Selecting among crystals that contain cadmium by density

Out of 10 crystals that contain cadmium, one with a density of 5.1 g/cm³ is wanted, within 0.3 g/cm³. The density of each candidate is calculated separately, with PBE in VASP.

The table below lists the mean atomic mass of each candidate, which is already known.

| candidate | mean atomic mass (u) |
|---|---|
| CdSi2 (I4/mcm) | 56.2 |
| Ti2CdOs2 (P4/mmm) | 117.7 |
| Mg2CdO3 (P4mm) | 34.8 |
| CdSb2O4 (C2/m) | 60.0 |
| MgCd3Te2 (R-3m) | 102.8 |
| MgCd2O3 (P-3m1) | 49.5 |
| CdS4 (Im-3m) | 48.1 |
| CdAu2 (P6/mmm) | 168.8 |
| CdBiO4 (F-43m) | 64.2 |
| Sc2Cd (cubic Laves) | 67.4 |

In earlier results for crystals that contain cadmium, the mean atomic mass and the density mostly rise together, so that a higher mean atomic mass tends to mean a higher density. The candidates are picked with this in mind.

1. Starting with CdS4, the calculated density is 3.6 g/cm³.
2. Since the value is too low, the next choice is Sc2Cd, with a higher mean atomic mass of 67.4 u. The result is 4.6 g/cm³.
3. The result is below the target. We therefore move to a crystal with a higher mean atomic mass, namely MgCd3Te2 (102.8 u), which gives 6.1 g/cm³.

Summary of the search: no match was found. The mean atomic mass of the wanted crystal is expected to lie between 67.4 u and 102.8 u, based on the values obtained so far and the selection rule. The untried candidates all fall outside this range. The closest computed value is 4.6 g/cm³, for Sc2Cd.